# Tuning the lattice parameter a of Cd3HgTe4 (P-43m) through the pressure

Our aim is a lattice parameter a of 6.33 Å for Cd3HgTe4 (P-43m), within 0.01 Å, by choosing the pressure. We find the right setting through PBEsol calculations done with VASP. Calculations can be run only at the settings 0, 2, 4 and 8 GPa.

We start with 0 GPa and obtain 6.50 Å. The result is too high. Physics helps with the next choice here: pressure usually shortens the lattice parameters. Following this, we move to 4 GPa, which gives 6.33 Å. This meets the target: at 4 GPa the value is 6.33 Å, against the target of 6.33 Å. The search took two runs.